The task was to determine at which shear strain between [010] and [001] VMnAg5 (Cm) has a mean nearest-neighbour distance of 2.8359 Å to within 0.0030 Å. I answered it with PET-OMat-S runs in UPET. My runs are restricted to a fixed set of settings, namely 0, +1.12, +2.25 and +3.38 %.

I began with a run at 0 %, which gave 2.8586 Å. Because the first result was too high at the extreme setting, only one side of the range is left to search. I took +2.25 % next and obtained 2.8295 Å. I chose +1.12 %, which lies between 0 % and +2.25 %, because the target falls between their results. It gave 2.8447 Å. I found no setting that gives 2.8359 Å within the tolerance. The settings +1.12 % and +2.25 % are adjacent, and their results lie on either side of the target without reaching it. Of the two, +2.25 % comes closest with 2.8295 Å. Interpolating linearly, the target would be reached at about +1.8 %.